Sheets that contain tin screened by ionisation energy

Among 13 sheets that contain tin, a crystal with an ionisation energy of 10.93 eV, within 0.20 eV, was sought. Candidates were calculated one after another with r2SCAN in VASP 6.6.1. Structural relaxation had been carried out earlier with a different method, PBE.

Values of the band gap, taken from earlier calculations, were available for all candidates and are listed below.

\begin{tabular}{lr}
\hline
candidate & band gap (eV) \\
\hline
Pt2SnS6 & 2.2 \\
MgSnBr6 & 2.5 \\
SnPbF8 & 2.9 \\
ZnSnBr6 & 2.4 \\
SiSnF8 & 5.1 \\
GeSnF8 & 4.7 \\
TiSnTeSe2S & 0.2 \\
CdSnBr6 & 2.4 \\
PtSnS4 & 1.5 \\
Zr2SnS6 & 1.0 \\
CdSnCl4 & 3.4 \\
PtSnSe4 & 1.1 \\
Sn4TeSeS2 & 0.9 \\
\hline
\end{tabular}

Since earlier results for sheets that contain tin had mostly paired a larger band gap with a higher ionisation energy, this relation was used to pick the next candidate. The first candidate, Pt2SnS6, gave an ionisation energy of 6.70 eV. This was too low, so a crystal with a larger band gap came next: SiSnF8, with 5.1 eV. It gave 11.20 eV. The linear estimate from the last two results pointed to a band gap of about 4.9 eV, and GeSnF8, whose band gap was 4.7 eV, came closest of the remaining crystals. It gave 11.23 eV. Against the rule of thumb, the result for GeSnF8 lay further from the target than before. The band gap thus did not account for everything, and the search proceeded. Since the value was above the target, the search moved to a smaller band gap with SnPbF8, at 2.9 eV, which gave 10.86 eV. This was the crystal that had been looked for, and the search ended.